# Finding the thickness of a film with (100) faces that gives BaClF (P4/nmm) a target mean nearest-neighbour distance

Which thickness of a film with (100) faces gives BaClF (P4/nmm) a mean nearest-neighbour distance of 2.7465 Å, to within 0.0030 Å? Runs with SevenNet-l3i5 in SevenNet settle the question. You can run the calculation only at 4.4, 6.5, 8.7 and 10.9 Å.

A first calculation at 6.5 Å gives 2.7682 Å. Too high, and with only one point you cannot tell the direction. The next run, at 4.4 Å, gives 2.7468 Å. The value is within the tolerance, and the search ends after two runs.